Here we have 13 films with (100) faces, and we want the one whose ionisation energy is 7.1 eV, within 0.2 eV. We'll compute ionisation energy candidate by candidate with WC in SIESTA 5.4.2. The atomic positions and cells were relaxed with PBEsol first.

Let's start from what we have: the band gap of every candidate, known from earlier calculations.

| candidate | crystal structure | film | band gap (eV) |
|---|---|---|---|
| BaCa2As2(100) | Cmc2_1 | 9.3 Å | 0.622 |
| MgSiO3(100) | C2/m | 5.2 Å | 2.832 |
| AlInO3(100) | C2/m | 6.3 Å | 2.572 |
| GaPO4(100) | I-4 | 7.4 Å | 3.191 |
| AlB2N3(100) | I-4m2 | 5.4 Å | 1.941 |
| AgAuS(100) | Cmcm | 8.9 Å | 1.124 |
| Y10S2O13(100) | – | 11 Å, S at the surface | 2.173 |
| BaCdAsF(100) | P4/nmm | 8.8 Å | 1.172 |
| GaIn4Sb5(100) | Imm2 | 4.6 Å | 1.137 |
| Hg5SeS4(100) | I-4m2 | 8.4 Å | 0.929 |
| Na3LiAgBr2Cl3(100) | Imm2 | 7.9 Å | 2.565 |
| TiCrO4(100) | Pmn2_1 | 4.4 Å | 0.445 |
| Mg3Br4F2(100) | I4/mmm | 15.4 Å | 3.628 |

Earlier results for films with (100) faces show that those with a larger band gap mostly have a higher ionisation energy. We can use that to guide the choice. Starting with Na3LiAgBr2Cl3(100), the result is 5.3 eV. Since the result is below the target, we pick Mg3Br4F2(100) with its larger band gap of 3.628 eV. That gives 7.2 eV. So the search stops here: this crystal is the one, found after two runs.